Which of 11 single layers has an electron affinity of 2.5 eV, within 0.1 eV? The electron affinity is calculated with LDA in SIESTA 5.4.2, one candidate at a time. The structures used here had earlier been relaxed with r2SCAN+rVV10.

Earlier calculations supply the band gap for all candidates, which are listed here.

```
candidate	band gap (eV)
GeBiSbTe4	0.8
SnBiSbTe4	0.7
Hf2TiS6	0.6
MoTe4Br	1.1
B2O3	5.1
WMoTe4	1.1
MgH2O2	3.9
MoSe2	1.5
Ag2WSe4	1.1
Hg2MoO4	2.5
Ge2Sb2S5	0.6
```

The choice rests on earlier results for single layers, in which a larger band gap mostly comes with a smaller electron affinity.

1. First up is Hg2MoO4, with a result of 4.4 eV.
2. Since the value is too high, B2O3 follows, with its larger band gap of 5.1 eV. The result is 2.6 eV.

This crystal meets the target within the tolerance, which ends the search.